Controlling the density of NbGa2Ni9 (P4/mmm) with the biaxial strain in the (001) plane: a worked exercise

The task is to find the biaxial strain in the (001) plane that brings the density of NbGa2Ni9 (P4/mmm) to 9.45 g/cm³, within 0.01 g/cm³. Each run is a calculation with PBEsol in GPAW 26.7.0. Only the settings -2, -1, 0, +1 and +2 % are available for the calculations.

Start with a run at +1 %. This gives 9.23 g/cm³.

Physics helps here: stretching a crystal usually lowers its density. The current value is too low. So we move to 0 %. Its result is 9.30 g/cm³.

From the last two points, a straight line predicts the target at roughly -2.1 %. We choose -2 %, which is closest. The result is 9.45 g/cm³.

The tolerance is met. The search took three runs.